Finding a wanted minimum direct gap among crystals that contain hafnium

Using PBEsol in VASP, the minimum direct gap is calculated for candidates from a set of 12 crystals that contain hafnium, one after another, until one reaches 1.20 eV within 0.20 eV.

The following table summarizes the formation energy of the candidates, as obtained in earlier calculations.

```json
[
  {"candidate": "Hf5SiN8 (F-43m)", "formation energy (eV/atom)": -1.60},
  {"candidate": "Mg2HfSiO6 (Cc)", "formation energy (eV/atom)": -3.03},
  {"candidate": "HfTi3O8 (Immm)", "formation energy (eV/atom)": -3.25},
  {"candidate": "Hf2TiGeO8 (P-42m)", "formation energy (eV/atom)": -3.07},
  {"candidate": "Hf3Ge3N8 (P-6)", "formation energy (eV/atom)": -0.83},
  {"candidate": "Sr2ZrHfN4 (C2/m)", "formation energy (eV/atom)": -1.52},
  {"candidate": "HfCdO3 (R-3)", "formation energy (eV/atom)": -2.61},
  {"candidate": "HfSi2GeO8 (C2)", "formation energy (eV/atom)": -2.67},
  {"candidate": "HfTiW2O10 (Pmm2)", "formation energy (eV/atom)": -2.60},
  {"candidate": "Ba3ZrHf2O9 (P4/mmm)", "formation energy (eV/atom)": -3.46},
  {"candidate": "HfSn3O8 (I-42m)", "formation energy (eV/atom)": -2.14},
  {"candidate": "HfSnS4 (I-4)", "formation energy (eV/atom)": -0.74}
]
```

In earlier results for crystals that contain hafnium, those with a higher formation energy mostly had a smaller minimum direct gap. The search relies on this trend when choosing candidates.

The first candidate is Sr2ZrHfN4, whose minimum direct gap comes out as 0.65 eV.

This is too low, so the next candidate should have a lower formation energy: HfSn3O8, with -2.14 eV/atom. It gives 1.91 eV.

A straight line through the last two results places the target at a formation energy of about -1.79 eV/atom. Of the remaining candidates, Hf5SiN8 comes nearest, with -1.60 eV/atom, and it gives 1.10 eV.

This is close enough to the target of 1.20 eV, and the search among the crystals ends here.